We look for a maximum zone-centre phonon frequency without LO shift of 273 cm⁻¹, to within 20 cm⁻¹, among 10 crystals of space group P-3m1, calculating the candidates one by one with SevenNet-0 in SevenNet.

The following table summarises what earlier calculations tell us about the mean nearest-neighbour distance of each candidate.

| candidate | mean nearest-neighbour distance (Å) |
|---|---|
| ScAlIn2O4 | 2.118 |
| LaSc2TiO6 | 2.105 |
| Hf2TiCN2 | 2.230 |
| CrPdSb2 | 2.764 |
| YTiAl2O6 | 1.933 |
| Fe3Co2Pd | 2.415 |
| FeNiTe2 | 2.622 |
| CrW2MoN4 | 2.141 |
| Hf2TiC3 | 2.266 |
| Ni2IrSi6 | 2.348 |

For crystals of space group P-3m1, earlier results suggest that the maximum zone-centre phonon frequency without LO shift is mostly lower where the mean nearest-neighbour distance is larger. We let this guide the search.

The first candidate is Hf2TiCN2, and its maximum zone-centre phonon frequency without LO shift comes out as 601 cm⁻¹.

To bring the result down, we choose FeNiTe2, whose mean nearest-neighbour distance is larger at 2.622 Å. The calculation gives 150 cm⁻¹.

The value is too low. Fe3Co2Pd has a smaller mean nearest-neighbour distance, namely 2.415 Å, so it comes next, giving 275 cm⁻¹.

This is the crystal we were looking for, and the search ends here.